Finding the number of layers that gives PbBr2 (R-3m) the wanted minimum direct gap

Goal: find the number of layers at which PbBr2 (R-3m) has a minimum direct gap of 3.0 eV, give or take 0.1 eV. Method: LDA in Quantum ESPRESSO 7.5. The crystal structures were relaxed with rVV10 beforehand. The runs are limited to the following settings: 1, 2, 3 and 5 layers.

Run 1 at 3 layers comes out at 2.4 eV. That's too low, and one run doesn't show which way to go, so the next is at 5 layers. It gives 2.3 eV.

Wrong direction. Going to the other side, at 2 layers, gives 2.6 eV. Good direction, too small a step. At 1 layer the result is 3.0 eV. That is within the tolerance, so the search stops here.

For reference, these are all the runs from this search, in the order they were carried out.

| layers | minimum direct gap (eV) |
|---|---|
| 3 | 2.4 |
| 5 | 2.3 |
| 2 | 2.6 |
| 1 | 3.0 |